We are given 11 crystals that contain scandium. We look for one whose maximum zone-centre phonon frequency without LO shift equals 264.16 cm⁻¹ to within 20.00 cm⁻¹. Each candidate is calculated separately with LDA in SIESTA. Earlier calculations provide one number per candidate, the volume per atom. The table shows them.

| candidate | structure | volume per atom (Å³) |
|---|---|---|
| KScO2 | R-3m | 12.959 |
| LiSc2Ru | Heusler | 16.245 |
| ScBN2 | P4/mmm | 8.918 |
| Sc2CN | R-3m | 11.525 |
| ScGe4Sn3 | Pm-3m | 22.558 |
| ScGe | rock salt | 19.718 |
| ScIn3C3 | P-6m2 | 17.191 |
| ScNiBi | half-Heusler | 19.032 |
| ScInN2 | R-3m | 11.661 |
| ScGaSb2 | P3m1 | 31.135 |
| ScRu | CsCl type | 15.507 |

Among crystals that contain scandium, a larger volume per atom mostly goes with a lower maximum zone-centre phonon frequency without LO shift. This is known from earlier results. It helps us choose the next candidate.

1. Step 1: calculate Sc2CN. The result is 627.09 cm⁻¹.
2. We are above the target. We therefore move to a larger volume per atom. The candidate ScGe4Sn3 has 22.558 Å³ and gives 213.27 cm⁻¹.
3. The linear estimate gives a volume per atom of 21.201 Å³. The best match left is ScGe, at 19.718 Å³. The calculation gives 255.27 cm⁻¹.

The tolerance is met. We have found the crystal after three runs.